Calculations with AM05 in VASP search 10 crystals that contain titanium for a net spin moment per atom of 0.358 μB, within 0.020 μB, one candidate at a time.

Previous calculations fix the volume per atom of every candidate. The table below gathers these results.

| candidate | structure | volume per atom (Å³) |
|---|---|---|
| TiCoGe | P-62m | 13.3 |
| TiVO4 | I-4m2 | 11.0 |
| TiSi2 | fluorite | 16.8 |
| TiCo3 | Cu3Au type | 11.1 |
| Ti3Cu4 | I4/mmm | 13.5 |
| TiTaO4 | P-42_1m | 11.2 |
| TiAg3 | P6_3/mmc | 16.6 |
| SrTiFe2O6 | R32 | 10.5 |
| TiCr3N4 | Pm-3m | 8.7 |
| Ti3Mn3Sn2 | P-6m2 | 15.3 |

The choice follows a trend from earlier results for crystals that contain titanium: those with a larger volume per atom mostly have a smaller net spin moment per atom.

For the first candidate, SrTiFe2O6, the calculation gives 0.603 μB.

Too high, so we pick a crystal with a larger volume per atom. The choice is TiCoGe, at 13.3 Å³, which gives 0.000 μB.

The linear estimate from the two latest results points to a volume per atom near 11.6 Å³. The closest remaining candidate is TiTaO4, at 11.2 Å³, which yields 0.144 μB.

The result falls short of the target. We turn to a crystal with a smaller volume per atom, TiVO4 with 11.0 Å³, and obtain 0.158 μB.

No untried candidate has a volume per atom between 10.5 Å³ and 11.0 Å³, the range in which the results so far and the guiding rule place the wanted crystal. The search therefore ends here, after four runs. It comes closest to the target of 0.358 μB with TiVO4, at 0.158 μB.